Adjusting thickness of a film with (001) faces to reach a chosen minimum direct gap in Li4PH (I4_1/a)

Question: at which thickness of a film with (001) faces does the minimum direct gap of Li4PH (I4_1/a) reach 1.42 eV, within 0.01 eV? Calculations with PBEsol in GPAW are used to find out. The available settings are 6, 9, 12.1 and 15.1 Å, and no others can be run.

Starting at 9 Å, the calculation gives 1.60 eV. Since the value is too high and the trend is unknown, a test run follows at 15.1 Å: 1.42 eV. Close enough to 1.42 eV. Stopped after two runs.